The question was at which pressure the minimum direct gap of AlGaBN3 (P3m1) came to 3.425 eV, within 0.010 eV. This was answered by PBE calculations in ABINIT. Geometry: relaxed with PBEsol prior to the calculations recorded here. We could run the calculations at 0, 2.5, 5, 7.5 and 10 GPa, and at no other settings.

Started at 0 GPa. Result: 3.361 eV.

The first run had used a setting at one end of the range, and its result was too low. Only settings on one side were left, so 5 GPa came next. It gave 3.496 eV.

Fitting a straight line to the last two runs gave about 2.4 GPa. The closest setting on hand, 2.5 GPa, was run next and gave 3.430 eV.

This result was close enough to the target of 3.425 eV, within the tolerance, and the search was finished.